Finding the biaxial strain in the (100) plane that gives HfPtS4 (P2/m) the wanted band gap

I want to find the biaxial strain in the (100) plane at which HfPtS4 (P2/m) has a band gap of 0.700 eV, to within 0.009 eV. The runs use revPBE in GPAW 26.7.0. All structures had first been relaxed using rev-vdW-DF2. For reference, the settings that can be run are -3.6, -2.4, -1.2 and 0 %. Values in between cannot be computed directly.

I start at -1.2 %, which gives 0.676 eV. That is too low. With one run it is not yet clear which way to go, so a second run is made at 0 %. It gives 0.720 eV. Result: no suitable setting. -1.2 % and 0 % are adjacent, and the target of 0.700 eV falls between their values, though neither is within the tolerance. Of the two, 0 % is closer, giving 0.720 eV. Linear interpolation suggests the target would be met at about -0.5 %.